This search goes through 11 crystals of space group P4mm to find a static permittivity of 9.45 within 0.90. The calculations use PBEsol in the unnamed code, one candidate at a time.

We list the band gap of the candidates in the table below. The values are taken from earlier calculations.

```json
[
  {"candidate": "Sr2Li2SeSF2", "band gap (eV)": 3.25},
  {"candidate": "RbNbO3", "band gap (eV)": 1.66},
  {"candidate": "Ac2BrClO2", "band gap (eV)": 4.11},
  {"candidate": "Ba2IClF2", "band gap (eV)": 4.33},
  {"candidate": "Cs2Ca2AsP", "band gap (eV)": 1.58},
  {"candidate": "Ba2IBrF2", "band gap (eV)": 4.16},
  {"candidate": "Th2BrN2Cl", "band gap (eV)": 2.32},
  {"candidate": "LiNbO3", "band gap (eV)": 1.85},
  {"candidate": "CsRbBrCl", "band gap (eV)": 4.43},
  {"candidate": "Cs2Ca2SbAs", "band gap (eV)": 1.64},
  {"candidate": "CsNbO3", "band gap (eV)": 1.63}
]
```

Among crystals of space group P4mm, a larger band gap mostly goes with a lower static permittivity. This is known from earlier results. We use it to choose the next candidate. For Cs2Ca2AsP, the first candidate, the static permittivity is 12.69. The value lies above the target. The next choice is LiNbO3, with a larger band gap of 1.85 eV. It gives 39.87. The result for LiNbO3 moved away from the target, against the rule of thumb. The band gap is therefore not all that counts. Since the value is too high, CsRbBrCl is taken next for its larger band gap of 4.43 eV. The result is 8.32. From a straight line through the last two results, the target lies at a band gap of about 4.34 eV. The next candidate is Ba2IClF2, with 4.33 eV. Its result is 9.10. The crystal therefore meets the target. No further candidates were examined.